**Finding a crystal with a set electron affinity among films that contain cadmium**

Among 9 films that contain cadmium, we look for one with an electron affinity of 3.696 eV, within 0.040 eV. The electron affinity is calculated with PBE in GPAW for one candidate after another. We did not relax the structures with the same method: that step had already been done with LDA. The band gap of each candidate is known from earlier calculations and is listed below.

```
candidate,crystal structure,film,band gap (eV)
MgCdTe2(11-20),P3m1,9.1 Å,2.19
Cd2SeS(100),Pmn2_1,8.3 Å,1.80
Mg2CdHg2Te3S2(010),Cm,4.4 Å,2.28
CdO(110),zinc blende,3.5 Å,0.95
CdTe(10-10),wurtzite,11.8 Å,1.34
ZnCdSb3I(010),Cc,10.0 Å,0.36
Mg2ZnCdO4(11-20),P3m1,4.9 Å,1.87
ZnCd2Te2Se(010),Imm2,10.9 Å,1.24
CdHgSeS(11-20),P3m1,8.4 Å,1.34
```

To choose the next candidate, we use a trend seen in earlier results for films that contain cadmium: where the band gap is larger, the electron affinity is mostly smaller.

The search opens with Cd2SeS(100). Its electron affinity is 4.098 eV.

The result is above the target. We therefore try Mg2CdHg2Te3S2(010), with a larger band gap of 2.28 eV, and obtain 3.356 eV.

A straight line through the last two results puts the target at a band gap of about 2.06 eV. Among the crystals left, MgCdTe2(11-20) comes nearest, with 2.19 eV, and it gives 3.426 eV.

The value lies below the target. Moving to a smaller band gap, we calculate Mg2ZnCdO4(11-20), whose band gap is 1.87 eV, and get 3.713 eV.

This value is within the tolerance, so this crystal is the one we wanted.